At which biaxial strain in the (001) plane does SiGe (zinc blende) attain a volume per atom of 21.09 Å³ (tolerance 0.02 Å³)? This is addressed with PBEsol calculations performed in Quantum ESPRESSO 7.5. Calculations are available only at the following settings: -1.5, -1, -0.5 and 0 %.

The first run, at 0 %, gives 21.23 Å³. The result so far is too high. Given that stretching a crystal usually gives it more volume, −1 % is chosen next and yields 20.97 Å³. The linear estimate is −0.54 %. The nearest setting, −0.5 %, is calculated next and gives 21.10 Å³. As this is within tolerance of the target value, no further runs are needed.